**Which biaxial strain in the (001) plane sets the density of SnSiO4 (Cmmm) to a given value**

The aim is the biaxial strain in the (001) plane at which SnSiO4 (Cmmm) has a density of 5.951 g/cm³ (tolerance 0.010 g/cm³). Runs were done with PBEsol in the unnamed code. There are no runs outside -3, -2, -1 and 0 %, so intermediate settings cannot be checked.

At 0 % the result is 5.877 g/cm³. The last value is too low, and stretching a crystal usually lowers its density. The next setting is therefore -2 %, with a result of 6.032 g/cm³. The last two runs, joined by a straight line, reach the target at roughly -1.0 %. At -1 %, the nearest possible setting, the result is 5.955 g/cm³. That is within the tolerance of the target, so the search stops here after three runs.